## Adjusting the share of Cl replaced by Br to reach a target density in HfTiCl8 (P2)

Our goal is a density of 3.43 g/cm³ for HfTiCl8 (P2), within 0.07 g/cm³, and the setting we can change is the share of Cl replaced by Br. We find it by running PET-MAD-S 1.6+D3(BJ) calculations in UPET 0.3.1. The settings available to us are limited to 0, 12.5, 62.5, 75 and 100 %, so the search has to stay within these values.

We begin at 100 %. This first run gives 4.66 g/cm³. With 62.5 %, the next run gives 4.16 g/cm³. We chose this setting because the first run, made at one end of the range, gave a value that was too high, which leaves only the settings on one side.

A linear estimate from the last two runs puts the target at about 8 %. The nearest setting we can use is 12.5 %, which gives 3.44 g/cm³. That result lies within the tolerance, and we can stop here. The search took three runs.